NbS2 (single layer): adjusting biaxial strain in its plane to reach a given film height

The aim is to find the biaxial strain in its plane at which NbS2 (single layer) has a film height of 2.99 Å to within 0.01 Å, using PBEsol in VASP 6.6.1. We can carry out calculations at 0, +1.5, +3 and +6 %, and at no other settings.

Starting at 0 %, we obtain 3.11 Å.

Starting from an extreme setting gave a value above the target. That leaves only the settings on one side, and +1.5 % comes next, at 3.08 Å.

The last two points, joined by a straight line, meet the target at about +6.0 %. We used +6 %, the nearest setting, which gives 2.99 Å.

That falls within the tolerance, which ends the search after three runs.